Calculations with r2SCAN+rVV10 in VASP were used to locate the pressure at which the mean nearest-neighbour distance of LiZnAs (half-Heusler) came to 2.405 Å, within 0.007 Å. Only the settings 0, 4, 8, 12 and 16 GPa were available for the calculations.

The search began at 0 GPa, which gave 2.548 Å. The value obtained so far was too high. Since pressure usually brings the atoms closer together, the search moved to 4 GPa, which gave 2.501 Å. A linear estimate from the last two runs placed the target near 12.2 GPa. The run at 12 GPa, the closest available setting, yielded 2.431 Å. Drawing a straight line through the last two points gave an estimate of about 15.0 GPa. The nearest available setting was 16 GPa, which gave 2.405 Å. With this value within the tolerance, the search ended.